This section follows a search among 11 crystals of four elements for a maximum zone-centre phonon frequency without LO shift of 839.17 cm⁻¹, within 20.00 cm⁻¹, in which the candidates are calculated one at a time with SevenNet-0 in SevenNet.

Previous calculations have already established the mean nearest-neighbour distance of the candidates, and these values are listed here.

```
candidate	mean nearest-neighbour distance (Å)
LuMnCoSi2 (I-4m2)	2.441
Ti3SnPb2O9 (P-3m1)	2.141
YAl4BN6 (P3m1)	1.847
Si4GeSnC4 (P3m1)	1.968
CuSbSeO (R3m)	2.208
TiNbMoN3 (P3m1)	2.141
La2FeMoSn2 (P-4m2)	2.891
Ba2LiGaO4 (P4/mmm)	2.126
Mn3Co4WP4 (Pm)	2.249
Ba2CaTi3O9 (P4/mmm)	2.139
ZrTi2NbO8 (Imm2)	1.986
```

Earlier results for crystals of four elements show that those with a larger mean nearest-neighbour distance mostly have a lower maximum zone-centre phonon frequency without LO shift. This guides the choice among the candidates. The search starts with ZrTi2NbO8, and the result is 647.41 cm⁻¹. The value is below the target, and the next candidate is therefore YAl4BN6, whose mean nearest-neighbour distance of 1.847 Å is smaller. Its result is 1152.84 cm⁻¹. A linear estimate through the last two points gives a mean nearest-neighbour distance of about 1.933 Å for the target. The remaining candidate closest to this is Si4GeSnC4, with 1.968 Å, and the calculation gives 827.03 cm⁻¹. The value lies within the tolerance, so this is the crystal the search was meant to find.